**Finding the biaxial strain in the (001) plane that sets the volume per atom of SiO2 (Ima2)**

At which biaxial strain in the (001) plane does the volume per atom of SiO2 (Ima2) reach 16.3 Å³, within 0.1 Å³? PET-MAD-S 1.6+D3(BJ) calculations in UPET are used to find out. Runs are available only at -3.6, -2.4, -1.2 and 0 %.

The first run, at 0 %, gives 17.5 Å³. The last result is too high. Given that stretching a crystal usually gives it more volume, the search continues with -2.4 %. The result there is 16.7 Å³. A linear estimate from the last two runs puts the target near -3.6 %. The closest setting available is -3.6 %, and it yields 16.3 Å³. The result matches the target of 16.3 Å³ within the tolerance, so the search stops after three runs.